Among 9 lead-doped crystals that contain magnesium, one with a change in volume per atom of 0.64 %, within 0.10 %, was to be found. Candidates were calculated one at a time with r2SCAN in VASP. For each candidate the distance to the site's neighbours was known beforehand from earlier calculations, as shown in the following table.

```
candidate  crystal structure                      defect  mean distance to neighbours (Å)
MgPt5P                P4/mmm  Pb-doped, cell of 28 atoms                             2.88
MgSc2S4               spinel  Pb-doped, cell of 28 atoms                             2.77
Mg                       hcp  Pb-doped, cell of 36 atoms                             3.20
Mg3BN3              P6_3/mmc  Pb-doped, cell of 42 atoms                             2.51
MgCu4Sn                F-43m  Pb-doped, cell of 24 atoms                             2.96
MgNi2Sb              Heusler  Pb-doped, cell of 32 atoms                             2.74
MgZn2               P6_3/mmc  Pb-doped, cell of 36 atoms                             3.13
Na2MgC2O6                R-3  Pb-doped, cell of 44 atoms                             2.61
MgCuP                   Pnma  Pb-doped, cell of 24 atoms                             2.72
```

The candidates were chosen with the help of earlier results for lead-doped crystals that contain magnesium, in which a larger distance to the site's neighbours mostly goes together with a smaller change in volume per atom.

First, Pb-doped MgCu4Sn was calculated, with a result of 0.90 %. The result exceeded the target, and Pb-doped MgZn2, whose distance to the site's neighbours was 3.13 Å, was chosen for its larger distance to the site's neighbours. It gave 2.15 %. The rule of thumb did not hold for Pb-doped MgZn2: its result lies further from the target. So more than the distance to the site's neighbours counts, and further candidates were calculated. To bring the result down, Pb-doped Mg was taken next, as its distance to the site's neighbours of 3.20 Å is larger. It gave 0.69 %. The target of 0.64 % is met within the tolerance, so this crystal is the one that was sought.